MgZn2O3 (Imm2): band gap controlled by pressure

A series of r2SCAN calculations with VASP was used to identify the pressure at which the band gap of MgZn2O3 (Imm2) comes to 2.20 eV, within 0.01 eV. Calculations are available only at the following settings: 0, 5, 10, 15 and 20 GPa.

The first setting, 5 GPa, gives a value of 2.06 eV. As the result lies below the target and a single run does not indicate which way to proceed, we tried 0 GPa, which gives 1.98 eV.

A linear estimate from the last two results places the target near 13.8 GPa. At the closest available setting, 15 GPa, we obtain 2.20 eV. The result is within the tolerance, so no further runs were required.

All of the calculations discussed in this section are listed below in the order of execution.

| pressure (GPa) | band gap (eV) |
|---|---|
| 5 | 2.06 |
| 0 | 1.98 |
| 15 | 2.20 |